### Finding the pressure that gives YSc6InN8 (C2/m) a wanted volume per atom

At which pressure does the volume per atom of YSc6InN8 (C2/m) reach 11.68 Å³, within 0.03 Å³? We answer this with PBEsol calculations in SIESTA 5.4.2. Only the settings 0, 3, 6, 9 and 12 GPa are available for runs.

Start with 0 GPa: the result is 11.83 Å³. The current value is too high. Since pressure lowers the volume per atom, we choose 3 GPa, and the result is 11.66 Å³.

The result is within the tolerance, so no more runs are needed. The search took two runs. Between the runs, exactly 11.68 Å³ would lie at about 2.65 GPa, by interpolation.